Using LDA in SIESTA 5.4.2, candidates from 10 crystals of space group Cm are calculated one after the other until one has an effective electron mass within 0.010 mₑ of 0.047 mₑ. For the structures, a prior PBEsol relaxation was used. Band gaps for each candidate, from earlier calculations:

```json
[
  {"candidate": "Ga2SiGeO7", "band gap (eV)": 2.618},
  {"candidate": "Al2GaIn2As5", "band gap (eV)": 0.546},
  {"candidate": "Al2In3SbP4", "band gap (eV)": 0.752},
  {"candidate": "YSc3Si6N8O6", "band gap (eV)": 2.394},
  {"candidate": "Ga5SbAs2P2", "band gap (eV)": 0.414},
  {"candidate": "Hf2Si3GeN8", "band gap (eV)": 1.776},
  {"candidate": "Ba3SrSn2O8", "band gap (eV)": 2.607},
  {"candidate": "Al2GaBN4", "band gap (eV)": 3.607},
  {"candidate": "MgZnSi2O6", "band gap (eV)": 3.338},
  {"candidate": "NaLiAs2Se4", "band gap (eV)": 0.521}
]
```

Guiding the choice: in earlier results for crystals of space group Cm, those with a larger band gap mostly had a larger effective electron mass.

Starting with Ga2SiGeO7, the result is 0.325 mₑ.

Above target, so the next pick is Hf2Si3GeN8, whose band gap, 1.776 eV, is smaller. Result: 0.380 mₑ.

Against expectation, Hf2Si3GeN8 lands further from the target. Clearly band gap is not the only factor, and the search continues. With the value too high, Ga5SbAs2P2 comes next for its smaller band gap of 0.414 eV, and it gives 0.042 mₑ.

This is the crystal we were looking for, so the search stops here.